At which thickness of a film with (100) faces does the minimum direct gap of Li3PSe2S2 (P-42_1m) come to 2.106 eV, within 0.030 eV? I answered this with calculations using PBE in GPAW 26.7.0. Only 6.2, 9.2, 12.3 and 15.4 Å can be used as settings.

At 12.3 Å, the first calculation yields 1.948 eV.

The value is too low. Since one run alone does not indicate the direction, I tried 9.2 Å next and obtained 2.099 eV. This is within the tolerance of the target, so I stopped the search here.